Search among films that contain aluminium for a given band gap

The task is to find which of 11 films that contain aluminium has a band gap of 2.266 eV, within 0.080 eV. Single-candidate runs with PBE in VASP 6.6.1 are used.

The mean nearest-neighbour distance of each candidate, known from earlier calculations, is listed below.

\begin{tabular}{lrrr}
\hline
candidate & crystal structure & film & mean nearest-neighbour distance (Å) \\
\hline
ScAlN2(11-20) & R3m & 9.8 Å & 1.92 \\
Al4InN5(10-10) & – & 14 Å, In at the surface & 1.91 \\
AlAs(110) & zinc blende & 10.1 Å & 2.46 \\
Al3Ni(111) & Cu3Au type & 13.3 Å & 2.61 \\
AlGa4Sb5(11-20) & R3m & 8.8 Å & 2.68 \\
Al2Pt3(111) & – & 12 Å, Al at the surface & 2.65 \\
TiAl2(010) & – & 12 Å, Al at the surface & 2.73 \\
AlNO4(100) & I-4 & 6.9 Å & 1.41 \\
MgAlPd2(110) & – & 9 Å, Al at the surface & 2.65 \\
Al4AsP3(010) & Cm & 7.9 Å & 2.36 \\
AlCuNCl(11-20) & P3m1 & 4.9 Å & 1.95 \\
\hline
\end{tabular}

For films that contain aluminium, earlier results indicate that the band gap is mostly smaller when the mean nearest-neighbour distance is larger. This is used to select candidates.

TiAl2(010) is taken first. Result: 0.000 eV.

The value is below the target. The next candidate, AlNO4(100), has a smaller mean nearest-neighbour distance (1.41 Å) and gives 2.300 eV.

With a deviation from 2.266 eV inside the tolerance, this crystal is the one sought.